Step by step: screening crystals that contain aluminium for their band gap

Using LDA in SIESTA, we calculate the band gap of one candidate at a time, looking among 11 crystals that contain aluminium for one that gives 1.309 eV within 0.100 eV. The geometry of each crystal comes from an earlier relaxation with PBEsol, a separate method.

The table below gives the mean atomic mass of each candidate, which we know beforehand.

| candidate | structure | mean atomic mass (u) |
|---|---|---|
| Al2BN3 | Cmc2_1 | 18 |
| Ti3Al2MoN2 | P3m1 | 40 |
| TaNbAl2O8 | Pnc2 | 38 |
| Al2SbAs | P-4m2 | 63 |
| AlGa2BP4 | Cm | 38 |
| HfAl2 | P6_3/mmc | 77 |
| HfNbAl6 | C2/m | 54 |
| TiNbAlC | P3m1 | 45 |
| Al5Ga2InN8 | Cm | 31 |
| Al2GaAs2P | P3m1 | 51 |
| ZrAl2PbO6 | Imm2 | 45 |

When we look at earlier results for crystals that contain aluminium, a higher mean atomic mass tends to go with a smaller band gap. That gives us a sensible way to choose.

First up is HfAl2, for which we obtain 0.000 eV. To bring the value up toward the target, we try Al2SbAs, with a lower mean atomic mass of 63 u. The result is 0.666 eV. If the mean atomic mass and the result were linked by a straight line, the target would sit at about 49 u. We choose Al2GaAs2P, whose mean atomic mass of 51 u is closest, and get 1.241 eV. We are now close enough to the target of 1.309 eV, and this crystal is the one we wanted.